## Finding the biaxial strain in the (001) plane that gives HfGeO4 (I4_1/a) a chosen static permittivity

The question is this. At what biaxial strain in the (001) plane does the static permittivity of HfGeO4 (I4_1/a) reach 16.59, within 0.06? We answer it with r2SCAN calculations in the unnamed code. Bear in mind that the runs are limited to -1.2, 0, +1.2 and +2.4 %.

To begin, we take -1.2 %. This yields 15.93. Starting at an extreme setting gave a value that was too low. Only one direction is now open. The next run uses 0 % and returns 16.18. On a straight line through the last two results, the target lies at about +2.0 %. At +2.4 %, the nearest available setting, we get 17.06. Fit a straight line to the last two points. It meets the target at about +1.1 %. So the next run is at +1.2 %, the nearest setting, and gives 16.56. The target is met, so the search finishes.